Volume per atom of BiSbTeSe2 (P2/m) as a function of share of Se replaced by S

The question addressed here is at which share of Se replaced by S the volume per atom of BiSbTeSe2 (P2/m) comes to 28.989 Å³ within 0.090 Å³. Calculations with PBE+D3(BJ) in VASP 6.6.1 provide the answer. Calculations are available only at the settings 0, 25, 50, 75 and 100 %.

A first calculation at 50 % yields 28.194 Å³.

As the value falls short of the target and the direction of change is not yet known, a further run at 100 % is made. It yields 27.133 Å³.

The last step moved in the wrong direction, so the next run is made on the other side, at 25 %. It gives 28.494 Å³.

Continuing in the same direction, the next run at 0 % gives 28.981 Å³.

With the result inside the tolerance, the search is complete after four runs.